Goal: a mean nearest-neighbour distance of 1.9107 Å (within 0.0010 Å) for TiO2 (Pbca), reached by changing the shear strain between [010] and [001]. Calculations were done with Buckingham in LAMMPS. Runs were only possible at 0, +1.8, +3.6 and +5.4 %.

The first run, at +5.4 %, gave 1.9071 Å.
After the first run at the end of the range gave too low a value, the only settings left were on one side of it. We ran +1.8 % next. The result was 1.9174 Å.
A linear estimate from the last two runs gave about +4.1 %. At +3.6 %, the nearest available setting, the result was 1.9133 Å.
Results for +3.6 % and +5.4 %, two neighbouring settings, enclosed the target of 1.9107 Å. Both lay outside the tolerance, so the search stopped without a match. Of the two, +3.6 % was closer with 1.9133 Å, and a linear estimate put the target at about +4.4 %.

For reference, all runs are given below in the order in which they were performed.

```
strain (%)	mean nearest-neighbour distance (Å)
5.4	1.9071
1.8	1.9174
3.6	1.9133
```